Locating the biaxial strain in the (001) plane at which AmO2 (fluorite) reaches a set mean nearest-neighbour distance

At which biaxial strain in the (001) plane does the mean nearest-neighbour distance of AmO2 (fluorite) reach 2.3363 Å, within 0.0009 Å? We answer this with HSE06 calculations in the unnamed code. Calculations can be done at 0, +0.75, +1.5 and +2.25 % only, which sets the resolution of the answer.

The first run, at 0 %, gives 2.3272 Å. The current result is too low, and stretching a crystal usually moves its atoms apart. The search accordingly continues with +0.75 % and obtains 2.3274 Å.

Right direction, not far enough: we move on to +1.5 % and obtain 2.3361 Å. That meets the target of 2.3363 Å within the tolerance. The search ends after three runs.